The search concerned HfO2 (P4_2/nmc): at which biaxial strain in the (001) plane would its in-plane stress be −12.637 GPa, within 1.000 GPa? It was carried out with PBE in VASP. Only the settings -2, -1, +1 and +2 % were open to calculation.

At +1 %, the first calculation yielded 5.531 GPa.

The value obtained so far was too high. Since more stretching needs more tensile stress, the next run used −1 %, which gave −5.901 GPa.

A linear estimate from the last two runs placed the target near −2.2 %. The run was made at the nearest available setting, −2 %, and gave −12.163 GPa.

The result was therefore close enough to the target of −12.637 GPa, and no further runs were made.